Among 8 crystals of two elements, one with an effective electron mass of 0.20 mₑ, within 0.01 mₑ, is wanted. Calculations with LDA in the unnamed plane-wave code treat one candidate at a time. Previous calculations supply the band gap for all candidates. They are listed below.

```
candidate  structure  band gap (eV)
WO3           P6/mmm            0.6
Si3N4           P31c            4.6
PdAs2           C2/c            0.3
BaSe2           C2/c            0.4
GaS             R-3m            1.4
WSe2        P6_3/mmc            0.9
WS2              R3m            0.9
BN          wurtzite            4.9
```

The choice is guided by a trend seen in earlier results for crystals of two elements. In these, the effective electron mass is mostly larger where the band gap is larger. A first calculation for WO3 gives an effective electron mass of 0.24 mₑ. This is too high, so a crystal with a smaller band gap comes next. It is PdAs2, with a band gap of 0.3 eV, and it gives 0.20 mₑ. This lies within the tolerance. This crystal is the one that was sought.